**Searching crystals that contain arsenic for a chosen minimum direct gap**

The task: find, among 15 crystals that contain arsenic, a crystal whose minimum direct gap is 3.216 eV, within 0.090 eV. Each candidate gets its own B3PW91 calculation in PySCF. PBEsol supplies the relaxed structures on which these calculations rest.

For each candidate, the table gives the known mean atomic mass.

<table>
<tr><th>candidate</th><th>structure</th><th>mean atomic mass (u)</th></tr>
<tr><td>Li3As</td><td>P6_3/mmc</td><td>23.9</td></tr>
<tr><td>AlInAsP</td><td>R3m</td><td>61.9</td></tr>
<tr><td>Ga4As3P</td><td>Amm2</td><td>66.8</td></tr>
<tr><td>Al3SbAs2</td><td>P3m1</td><td>58.8</td></tr>
<tr><td>BAs</td><td>zinc blende</td><td>42.9</td></tr>
<tr><td>GaB3SbAs3</td><td>Pmm2</td><td>56.1</td></tr>
<tr><td>Tl3AsSe3</td><td>R3m</td><td>132.1</td></tr>
<tr><td>In4As3P</td><td>P-43m</td><td>89.4</td></tr>
<tr><td>K4AgAuSbAs</td><td>Cm</td><td>82.2</td></tr>
<tr><td>In4As3P</td><td>Amm2</td><td>89.4</td></tr>
<tr><td>Al3Sb2As</td><td>I-4m2</td><td>66.6</td></tr>
<tr><td>GaIn2AsP2</td><td>Imm2</td><td>72.7</td></tr>
<tr><td>Al2SbAs</td><td>P3m1</td><td>62.7</td></tr>
<tr><td>OsAs2</td><td>Pnnm</td><td>113.4</td></tr>
<tr><td>AlInAsP</td><td>Cc</td><td>61.9</td></tr>
</table>

For crystals that contain arsenic, earlier results link a higher mean atomic mass to a smaller minimum direct gap in most cases. We let this steer the search.

For AlInAsP (Cc), our first candidate, the minimum direct gap is 2.469 eV. The result falls short, so we pick GaB3SbAs3, whose mean atomic mass is lower at 56.1 u. We obtain 1.511 eV. The result for GaB3SbAs3 moves away from the target, against the rule of thumb, so the mean atomic mass does not decide everything. Since the value lies below the target, we move to a lower mean atomic mass and take Li3As, at 23.9 u. It yields 3.247 eV. So this is the crystal we want. The search takes three runs in total.